Task: pick out, from 9 crystals of four elements, one with an effective hole mass of 1.04 mₑ (within 0.03 mₑ). The effective hole mass comes from r2SCAN runs in VASP 6.6.1, one crystal per run.

Earlier calculations give the band gap of each candidate. They are listed below.

| candidate | structure | band gap (eV) |
|---|---|---|
| Cd2Ge2AsP3 | C2 | 0.9 |
| Y4Hf3SnO14 | R-3m | 4.2 |
| CsSnI2Br | Imma | 0.5 |
| InAg2BSe4 | I-4 | 0.9 |
| Mg2ZnCd5O8 | Cm | 0.9 |
| ScAl2B5As8 | Cm | 0.4 |
| ScIn3Bi2N6 | C2 | 0.7 |
| TaPb2BiO6 | C2/m | 2.0 |
| Sc3Zn2AlO8 | R-3m | 3.9 |

Earlier work on crystals of four elements helps here. In those crystals, the effective hole mass mostly rises as the band gap rises. So we pick candidates accordingly. We begin with Cd2Ge2AsP3. It gives 0.16 mₑ. A larger band gap should bring the value up. So we try Y4Hf3SnO14, at 4.2 eV. The result is 1.12 mₑ. Drawing a straight line through the last two results suggests a band gap of about 3.9 eV. Next is Sc3Zn2AlO8, which comes nearest with 3.9 eV. It returns 1.02 mₑ. That is the crystal we wanted. It took three runs.